# A screen of crystals of space group Pm for a given minimum optical phonon frequency

Which of 11 crystals of space group Pm has a minimum optical phonon frequency of 51 cm⁻¹, within 3 cm⁻¹? We calculate the minimum optical phonon frequency for one candidate at a time, with PET-OMat-S in UPET. The bulk modulus of every candidate is known from earlier calculations. Here they are.

\begin{tabular}{lr}
\hline
candidate & bulk modulus (GPa) \\
\hline
HfTa3Si4 & 190 \\
AlGa5SbAs5 & 56 \\
Mg2Hg3Pt3 & 45 \\
Pd2PtIrSi4 & 166 \\
NiPtGe & 150 \\
TaNbN2 & 292 \\
CoNiPdPt & 166 \\
Hf3MoSi4 & 160 \\
HfV3Si4 & 165 \\
Si7Ge & 82 \\
Co8Si7Ge & 176 \\
\hline
\end{tabular}

We choose the next candidate with a rule from earlier results. For crystals of space group Pm, the minimum optical phonon frequency is mostly higher when the bulk modulus is higher. The search begins with CoNiPdPt, which gives 80 cm⁻¹. This is too high. So we pick a crystal with a lower bulk modulus: Si7Ge, with 82 GPa. It gives 89 cm⁻¹. Against the rule of thumb, Si7Ge takes us away from the target. The bulk modulus is not the only factor. The search continues. To lower the result, a candidate with a lower bulk modulus was selected, namely Mg2Hg3Pt3 (45 GPa). It gave 31 cm⁻¹. Linear estimate puts the bulk modulus at about 58 GPa, so AlGa5SbAs5 (56 GPa) is next. It gives 50 cm⁻¹. It is within the tolerance, so the search ends with this crystal.